The task is to set the strain along [1-100] under uniaxial stress so that the volume per atom of In5Au6Bi (R32) is 23.016 Å³, give or take 0.008 Å³. We use HSE12 calculations in the unnamed code. Only the following settings are possible for the runs: 0, +1.5, +3 and +4.5 %.

The first result, at 0 %, is 22.928 Å³.

It is known that stretching a crystal usually gives it more volume. The current value is too low, so the next setting was +1.5 %. This run gave 22.951 Å³.

A linear estimate from the last two runs gives about +5.7 %. The closest setting we have is +4.5 %. The run there gives 23.083 Å³.

A straight line through the last two runs reaches the target at about +3.0 %. The nearest setting we can use is +3 %. It gives 23.018 Å³.

This result is within the tolerance. The search took four runs in total.

The next table shows every run in the order it was done.

\begin{tabular}{lr}
\hline
strain (\%) & volume per atom (Å³) \\
\hline
0 & 22.928 \\
1.5 & 22.951 \\
4.5 & 23.083 \\
3 & 23.018 \\
\hline
\end{tabular}